Which of 12 crystals that contain yttrium has a formation energy of −1.5555 eV/atom, within 0.0300 eV/atom? The formation energy is calculated for one candidate at a time, with PBE+D3(BJ) in GPAW 26.7.0. The following table shows the mean nearest-neighbour distance for each candidate, taken from earlier calculations.

```
candidate,mean nearest-neighbour distance (Å)
YNbTe2Se2 (P-6m2),2.83
YNbSe4 (P2/m),2.62
YTe3 (Cmcm),3.09
Y2C2IBr (Cm),2.21
YTaBr3Cl5 (P1),2.45
YTaBr7Cl (P1),2.54
YTaBr7F (P1),2.42
YCBr (C2/m),2.17
YCuCl4 (P2/m),2.58
YScCl2 (P2/m),2.59
YAlO3 (P3m1),1.96
YTaCl8 (P2),2.39
```

Earlier results for crystals that contain yttrium suggest a rule. A larger mean nearest-neighbour distance mostly comes with a higher formation energy. Candidates were chosen with this in mind.

The search starts with YTaCl8. The result is −1.7937 eV/atom.

The result is below the target. So the next candidate has a larger mean nearest-neighbour distance: YTaBr7Cl, at 2.54 Å. It gives −1.5413 eV/atom.

This crystal is therefore the one sought.